A maximum zone-centre phonon frequency without LO shift of 590.3 cm⁻¹, with a tolerance of 30.0 cm⁻¹, is to be found among 15 crystals that contain fluorine. Each candidate is calculated separately with PBEsol in Quantum ESPRESSO 7.5. From earlier calculations, mean nearest-neighbour distance is available for every candidate and is given in the table below.

| candidate | structure | mean nearest-neighbour distance (Å) |
|---|---|---|
| NiF2 | rutile | 1.98 |
| Li2PtF6 | P4_2/mnm | 1.96 |
| NaHF2 | R-3m | 1.44 |
| BaCdPF | P4/nmm | 2.65 |
| CsTlF2 | P4/mmm | 2.86 |
| BaCdF4 | R-3m | 2.39 |
| KSrSiO3F | P-6m2 | 1.96 |
| SrBrF | P6_3/mmc | 2.69 |
| NaSbF6 | Fm-3m | 1.96 |
| CaCdF4 | Cmmm | 2.23 |
| PbIF | P4/nmm | 2.80 |
| Cd2HgF6 | P-3m1 | 2.33 |
| SnF2 | rutile | 2.36 |
| Rb2GeF6 | Fm-3m | 2.09 |
| KCaF3 | cubic perovskite | 2.38 |

Earlier results for crystals that contain fluorine indicate that those with a larger mean nearest-neighbour distance mostly have a lower maximum zone-centre phonon frequency without LO shift, and the choice was guided by this.

1. KSrSiO3F was calculated first and gives 1119.7 cm⁻¹.
2. As the result is above the target, KCaF3 was chosen next for its larger mean nearest-neighbour distance (2.38 Å). This gives 425.3 cm⁻¹.
3. From a straight line through the two most recent results, a mean nearest-neighbour distance of about 2.28 Å is expected to meet the target. CaCdF4, with 2.23 Å, is nearest among those left and yields 441.0 cm⁻¹.
4. Too low a value is obtained, so the search moves to a smaller mean nearest-neighbour distance. Rb2GeF6, at 2.09 Å, gives 575.7 cm⁻¹.

The result lies within tolerance, so this is the crystal being searched for.